Which pressure brings the density of states near the Fermi level of InAu (Cmmm) to 0.262 states/eV per atom, within 0.001 states/eV per atom, was established by successive PBE calculations with VASP. Only the settings 0, 1.5, 3, 4.5 and 6 GPa can be examined, as the runs are restricted to these values.

Starting at 0 GPa, the calculation gives 0.415 states/eV per atom.

With the first run placed at one end of the range of settings and its result too high, the remaining candidates all lay on one side, and the following run, at 3 GPa, gave 0.266 states/eV per atom.

The previous step fell short of the target, so the setting was taken further, to 4.5 GPa, where the value is 0.262 states/eV per atom.

This is close enough to the target of 0.262 states/eV per atom, and the search ended after three runs.

All runs mentioned in the preceding account are summarized below in their original order.

\begin{tabular}{lr}
\hline
pressure (GPa) & DOS within 0.2 eV of the Fermi level (states/eV per atom) \\
\hline
0 & 0.415 \\
3 & 0.266 \\
4.5 & 0.262 \\
\hline
\end{tabular}